The search varies the share of O replaced by N until the lattice parameter c of HfTiO4 (Cm) matches 6.8119 Å within 0.0030 Å, using PBE in Quantum ESPRESSO. Runs are possible at 0, 4.17, 6.25 and 12.5 % only.

Starting at 6.25 %, the calculation gives 6.8466 Å. That exceeds the target. To learn which way to go, a second run at 4.17 % follows and returns 6.8303 Å. A linear estimate from the last two runs puts the target near 1.8 %. The run at 0 %, the closest setting available, gives 6.8123 Å. This lies within the tolerance, so the search stops here.